The lattice parameter a of PbTe (rock salt) is to reach 6.478 Å within 0.005 Å. The pressure needed is found by calculations with r2SCAN in GPAW. The available settings are limited to 0, 0.5, 1, 1.5 and 2 GPa.

Starting at 0 GPa, the result is 6.525 Å.

The result is too high, and pressure usually shortens the lattice parameters. The search therefore continues with 1 GPa, giving 6.475 Å.

That matches 6.478 Å within tolerance, and the search stops here, after two runs.

Interpolating between runs gives about 0.940 GPa for exactly 6.478 Å.